Among 13 point defects in crystals that contain tellurium, we seek one with a change in volume per atom of −2.324 % to within 0.200 %, calculating the change in volume per atom with r2SCAN in GPAW 26.7.0 for one candidate at a time. The candidates are listed below together with their distance to the site's neighbours, as obtained in earlier calculations.

| candidate | crystal structure | defect | mean distance to neighbours (Å) |
|---|---|---|---|
| Zn6Te5Se | P31m | 16.7% In | 2.9061 |
| Zr6NiTe2 | P-62m | 16.7% Hf | 2.5814 |
| Ag2GeTeS2 | Imm2 | 25% Cd | 2.6416 |
| Zn4TeSe3 | P-43m | P-doped, cell of 32 atoms | 2.2930 |
| Li8TeS3 | Pm-3m | Br-doped, cell of 48 atoms | 2.7459 |
| NaAuTe | P6_3/mmc | Pb-doped, cell of 24 atoms | 3.0940 |
| ScCuTeS | Pmm2 | Pb-doped, cell of 32 atoms | 2.6958 |
| ZnCdTeSe | Pmm2 | 25% In | 2.8087 |
| ZnHg2Te3 | Imm2 | 16.7% Bi | 2.7638 |
| GaCuTe2 | I-42d | Pb-doped, cell of 32 atoms | 2.9605 |
| PdTe2 | Pa-3 | 12.5% Br | 2.9113 |
| Cd3Hg2Te5 | R3m | Sb-doped, cell of 30 atoms | 2.7453 |
| Cd2TeSe | P3m1 | Sb-doped, cell of 36 atoms | 2.7608 |

Previous results for point defects in crystals that contain tellurium reveal a positive correlation: those with a larger distance to the site's neighbours mostly exhibit a larger change in volume per atom. This informs the order of evaluation.

For the first candidate, Ag2GeTeS2 with 25% Cd, the calculated change in volume per atom is 2.050 %. As this exceeds the target, a crystal with a smaller distance to the site's neighbours is chosen next: P-doped Zn4TeSe3, with 2.2930 Å, which gives −2.383 %. The result agrees with −2.324 % within the tolerance, so this crystal is the one sought.